At which biaxial strain in the (001) plane does the mean nearest-neighbour distance of AlGaIn2N4 (Cm) reach 1.9856 Å, within 0.0010 Å? Calculations with PBE in VASP answer this. Runs are possible only at -1, 0, +1 and +2 %.

Starting at 0 %, the result is 1.9928 Å.

So far the value is too high. Given that stretching a crystal usually moves its atoms apart, −1 % is run next and produces 1.9860 Å.

The tolerance is met, which completes the search after two runs.